Target density for GaAs (wurtzite): scan of biaxial strain in the (0001) plane

At which biaxial strain in the (0001) plane does the density of GaAs (wurtzite) reach 5.54 g/cm³ within 0.02 g/cm³? Determined by calculations with Tersoff in LAMMPS 22 Jul 2025. Only the settings -3, -1.5, 0 and +1.5 % are available for runs.

Starting at 0 %, the result is 5.32 g/cm³. Current value: too low. Because stretching a crystal usually lowers its density, the search moves to −1.5 % and obtains 5.42 g/cm³.

A straight line through the last two runs reaches the target at about −3.3 %. The nearest available setting, −3 %, gives 5.53 g/cm³. That matches 5.54 g/cm³ within tolerance, and the search stops here, after three runs.